### Which of the films that contain tungsten has the wanted ionisation energy

The question is which of 9 films that contain tungsten reaches an ionisation energy of 4.1 eV within 0.1 eV. Each candidate gets its own PBE calculation in the unnamed code.

From earlier calculations I already have the mean nearest-neighbour distance for every candidate, listed below.

| candidate | crystal structure | film | mean nearest-neighbour distance (Å) |
|---|---|---|---|
| WO3(11-20) | P6/mmm | 8.7 Å | 1.922 |
| In2WO6(001) | P4_2/mnm | 19.3 Å | 1.981 |
| WMoN2(11-20) | P3m1 | 5.9 Å | 1.968 |
| WSi3C4(11-20) | P3m1 | 6.2 Å | 1.839 |
| TiWO5(100) | Pmn2_1 | 3.8 Å | 1.779 |
| WPbO4(001) | I4_1/a | 6.1 Å | 1.917 |
| Sr2NiWO6(100) | I4/m | 5.6 Å | 1.961 |
| MgWO4(010) | P2/c | 5.8 Å | 1.852 |
| HfWO4(100) | Pmn2_1 | 4.6 Å | 1.962 |

The choice is guided by earlier results for films that contain tungsten, where a larger mean nearest-neighbour distance has mostly come with a lower ionisation energy.

1. For HfWO4(100), the first candidate, I get 2.7 eV.
2. To bring the value up I go to a smaller mean nearest-neighbour distance: WPbO4(001) at 1.917 Å gives 7.3 eV.
3. Drawing a straight line through the two most recent results, the target corresponds to a mean nearest-neighbour distance of roughly 1.948 Å. Of the candidates left, Sr2NiWO6(100) (1.961 Å) is nearest, and its result is 4.2 eV.

I stopped here, since this crystal fits the target of 4.1 eV.